Suppose a minimum direct gap of 1.354 eV is required, within 0.080 eV. Which of 9 crystals that contain cadmium provides it? We calculate candidates one at a time, using VASP with SCAN+rVV10. Before these calculations, all structures were relaxed with a different method, HSE06. The mean atomic mass of each candidate is already known and listed below.

| candidate | mean atomic mass (u) |
|---|---|
| CdPb5S6 (C2/m) | 112 |
| ZnCdCu4Sn2S8 (C2) | 58 |
| CdSn5S6 (C2/m) | 75 |
| GaCd2CuS4 (I-42m) | 61 |
| GaCd2AgS4 (I-42m) | 66 |
| GaCd2AuS4 (I-42m) | 77 |
| CdSiN2 (Pna2_1) | 42 |
| Mg5CdS6 (C2/m) | 36 |
| MgZn2CdS4 (I-42m) | 49 |

Among crystals that contain cadmium, earlier results show that the minimum direct gap is mostly smaller where the mean atomic mass is higher. This rule guides the search.

The first candidate is MgZn2CdS4, whose minimum direct gap comes out as 2.499 eV. To bring the value down, GaCd2AuS4 is calculated (mean atomic mass 77 u, higher): 0.619 eV. By a straight line through the two latest results, the target lies near a mean atomic mass of 66 u. Trying GaCd2AgS4 (66 u) gives 1.316 eV. Here we have found the crystal in question, and no further run is needed.